### A target minimum optical phonon frequency among crystals of space group Amm2

Calculations with PET-OMat-S, run in UPET, are used here to find which of 12 crystals of space group Amm2 has a minimum optical phonon frequency of 50.4 cm⁻¹, within a tolerance of 4.0 cm⁻¹, testing one candidate at a time. Earlier calculations already provide the volume per atom of each candidate, as listed below.

```
candidate    volume per atom (Å³)
Ti3Ga2Pd3B                 14.593
Mg5Ag3                     19.639
Co5PtSi3                   12.021
InNi2Cu                    13.336
TaMoSi3Ge                  14.573
Co3Pd2RuSi3                12.509
TaNb2CN2                   11.246
La2NiPdSi4                 19.144
Al3NiCuRu                  12.944
ZrWSi4                     15.400
Mn3Ru3Ge2                  13.557
TiAl2CoNi2                 12.636
```

In earlier results for crystals of space group Amm2, the volume per atom and the minimum optical phonon frequency have mostly moved in opposite directions, so that a larger volume per atom meant a lower minimum optical phonon frequency. The search follows this trend.

First in line is TaNb2CN2, with a result of 177.8 cm⁻¹.

The result is above the target. Turning to a crystal with a larger volume per atom, we pick La2NiPdSi4 (19.144 Å³) and get 47.6 cm⁻¹.

That result lies within the tolerance, which makes this crystal the one being sought. The search ends after two runs.